We have 8 crystals of 5 elements. We want one whose volume per atom is 12.2 Å³, give or take 1.0 Å³. Candidates are calculated one by one with PBEsol in VASP.

The table below gives the known mean atomic mass of each candidate.

| candidate | structure | mean atomic mass (u) |
|---|---|---|
| SrLaCuBO5 | P4bm | 42.32 |
| CsRbZrI3Br3 | C2 | 103.33 |
| KSrHfBiO6 | F-43m | 61.02 |
| KNaTaNbO6 | R3 | 43.19 |
| LaLuTaAsO8 | Cm | 58.15 |
| Cs2Pb2IBr2Cl3 | Fmmm | 107.33 |
| NiPdIr2SiGe3 | Pm | 99.44 |
| TiPdPt2Si3Ge | Pm | 87.67 |

In crystals of 5 elements, mean atomic mass and volume per atom mostly move together. Those with a higher mean atomic mass tend to have a larger volume per atom. We choose with this in mind.

Start with KNaTaNbO6. The calculated volume per atom is 14.0 Å³. The result is above the target. We move to SrLaCuBO5, with a lower mean atomic mass of 42.32 u. Its result is 12.2 Å³. This crystal meets the target of 12.2 Å³. The search is complete.